Determination of the biaxial strain in the (001) plane that gives Y2ZnPt (P4/mmm) a specified Fermi velocity

The task is to determine the biaxial strain in the (001) plane at which the Fermi velocity of Y2ZnPt (P4/mmm) reaches 4.623 ×10⁵ m/s, within 0.010 ×10⁵ m/s. This is addressed by calculations with BLYP in SIESTA 5.4.2. Only the following settings can be evaluated: -0.5, 0, +0.5 and +1 %.

An initial run is made at -0.5 % and gives 4.502 ×10⁵ m/s.

The first run used the setting at one end of the available range, and its result was too low. Only settings on one side therefore remain, and the next run uses +0.5 %. It gives 4.708 ×10⁵ m/s.

A straight line through the last two runs reaches the target at about +0.09 %. The nearest available setting is 0 %, which gives 4.625 ×10⁵ m/s.

This satisfies the tolerance, and the search is concluded.